### Search for a target density among crystals of space group P6_3/mmc

The aim is to find which of 13 crystals of space group P6_3/mmc has a density of 1.59 g/cm³, within 0.20 g/cm³. The density is calculated for one candidate at a time with PBE in VASP 6.6.1.

For each candidate, the mean atomic mass is known in advance. The values are:

```
candidate  mean atomic mass (u)
ZnGe2N2                      48
KAg3                         91
CsC                          72
LiH3                          2
PrBe3Si                      39
SiGe                         50
CaH                          21
IrRu2                       131
HfZnN                        86
YB                           50
GaP2                         44
Na3Ti                        29
BeSe                         44
```

For crystals of space group P6_3/mmc, a higher mean atomic mass has in earlier results usually been accompanied by a higher density. The next candidate was selected accordingly.

For the first candidate, KAg3, the density comes out as 5.28 g/cm³.

Since the result is too high, YB is chosen next for its lower mean atomic mass of 50 u. Its calculated value is 3.68 g/cm³.

This result is too high, so a crystal with a lower mean atomic mass is taken next: Na3Ti, with 29 u. It gives 1.70 g/cm³.

This crystal is therefore the one sought.